Among 9 crystals that contain boron, one is sought whose volume per atom equals 19.3 Å³ to within 0.4 Å³. Candidates are calculated one by one with PBE in VASP 6.6.1.

Listed below is the mean atomic mass, already available, for each candidate.

```
candidate  structure  mean atomic mass (u)
B4AsN3          Pmm2                    20
Ho2BN3          P6mm                    64
B3N             P3m1                    12
InB2As3       P4/mmm                    60
Nb3B5           P4mm                    42
NaB3            R-3m                    14
AlBAs2          R-3m                    47
Al4BSbP2        P3m1                    38
CaScB2        P4/mmm                    27
```

For crystals that contain boron, earlier results indicate that the volume per atom is mostly larger where the mean atomic mass is higher. This serves as a guide.

1. The calculation for CaScB2, the first candidate, yields 14.9 Å³.
2. A value below the target calls for a higher mean atomic mass. The choice is Nb3B5, whose mean atomic mass is 42 u, and its result is 10.4 Å³.
3. The value for Nb3B5 went against the rule of thumb, away from the target. This shows that the mean atomic mass does not account for everything. The search carries on. Since the value is too low, the search moves to a higher mean atomic mass. InB2As3, with 60 u, gives 17.0 Å³.
4. The result falls short of the target. The next candidate should have a higher mean atomic mass, and Ho2BN3, at 64 u, is chosen. It yields 19.6 Å³.

This crystal is the one sought, and the search ends.